### A chosen density of states near the Fermi level sought among films that contain calcium

Calculations with PBEsol in VASP 6.6.1, one candidate at a time, look for a density of states near the Fermi level of 0.617 states/eV per atom within 0.030 states/eV per atom among 11 films that contain calcium. Known mean nearest-neighbour distances of the candidates, taken from earlier calculations, are listed below.

\begin{tabular}{lrrr}
\hline
candidate & crystal structure & film & mean nearest-neighbour distance (Å) \\
\hline
CaAg(100) & Cmcm & 8.1 Å & 2.9168 \\
CaMn2P2(11-20) & P-3m1 & 7.5 Å & 2.3464 \\
CaNi2P2(100) & I4/mmm & 3.9 Å & 2.2868 \\
CaSi(001) & Cmcm & 5.8 Å & 2.7232 \\
CaN2(100) & I4/mmm & 10.6 Å & 1.6131 \\
CaAlPd2(110) & – & 9 Å, Ca at the surface & 2.6028 \\
CaLaCd2(110) & Heusler & 5.4 Å & 3.1890 \\
CaMgTa2N4(110) & – & 9 Å, Ca at the surface & 2.1152 \\
CaCo2SbAs(101) & – & 7 Å, Sb at the surface & 2.4196 \\
CaLa2YCd4(110) & – & 11 Å, Y at the surface & 3.2098 \\
CaMn2Sb2(11-20) & P-3m1 & 4.2 Å & 2.6907 \\
\hline
\end{tabular}

Earlier results for films that contain calcium show that a larger mean nearest-neighbour distance mostly goes with a higher density of states near the Fermi level. This guides the choice of candidates.

Candidate 1 is CaLa2YCd4(110), with a density of states near the Fermi level of 1.008 states/eV per atom. The result is too high, which points to a smaller mean nearest-neighbour distance. The next candidate is therefore CaCo2SbAs(101), with a mean nearest-neighbour distance of 2.4196 Å, and it gives 0.783 states/eV per atom. Above the target, so a smaller mean nearest-neighbour distance is tried next. CaMgTa2N4(110), at 2.1152 Å, gives 0.336 states/eV per atom. A straight line through the last two results gives a mean nearest-neighbour distance of about 2.3066 Å. The nearest candidate left, CaNi2P2(100) with 2.2868 Å, gives 0.309 states/eV per atom. Contrary to the rule of thumb, CaNi2P2(100) moved the result away from the target. Something besides mean nearest-neighbour distance matters here. The search goes on. Since the result falls short, the next pick has a larger mean nearest-neighbour distance: CaMn2P2(11-20) at 2.3464 Å, yielding 0.602 states/eV per atom. Close enough to 0.617 states/eV per atom, so this is the crystal sought.